The task is to find, among 8 crystals that contain germanium, one with a minimum direct gap of 1.9 eV within 0.1 eV. Candidates are calculated one after another using PBE in GPAW. Earlier calculations have already provided the mean nearest-neighbour distance for all the candidates, which are listed here.

```
candidate,mean nearest-neighbour distance (Å)
Zr3Ge3N8 (C2),1.91
Hf2GeN4 (P2_1/m),1.96
Si3GeC2 (C222_1),2.01
GePbTeS (Pmmn),2.91
HfSi4GeN8 (I-4),1.78
Si4GeC5 (Imm2),1.90
Ge3As4 (P-43m),2.51
GePb2O6 (C222),1.91
```

To guide the choice, we rely on earlier results for crystals that contain germanium: where the mean nearest-neighbour distance is larger, the minimum direct gap is mostly smaller. First, GePb2O6 is calculated, giving a minimum direct gap of 0.8 eV. To bring the value up, we pick a crystal with a smaller mean nearest-neighbour distance: HfSi4GeN8, at 1.78 Å. This gives 2.3 eV. A straight line through the last two results puts the target at a mean nearest-neighbour distance of about 1.81 Å. Of the remaining candidates, Si4GeC5 comes nearest (1.90 Å), and it gives 1.4 eV. Over three runs, no crystal matched. Taking the results and the search rule together, the mean nearest-neighbour distance of the crystal sought ought to lie between 1.78 Å and 1.90 Å. No candidate left untried has a value in that range, so the search ends here. The best result was 2.3 eV, for HfSi4GeN8.